## Tuning the density of LaPd3B (Pm-3m) by pressure

Calculations with PBE in Quantum ESPRESSO were used to determine the pressure for which LaPd3B (Pm-3m) reaches a density of 9.29 g/cm³, within 0.05 g/cm³. Calculations are available only at 0, 4, 8 and 16 GPa, so the answer is limited to these settings.

The search began at 0 GPa, where the value is 9.05 g/cm³. It is known that pressure raises the density. As the value so far is too low, the search turned to 8 GPa, where the result was 9.56 g/cm³. The last two runs, joined by a straight line, suggest roughly 3.8 GPa, and the nearest setting we could use, 4 GPa, yields 9.32 g/cm³. This lies within the tolerance around the target of 9.29 g/cm³, so the search ends after three runs.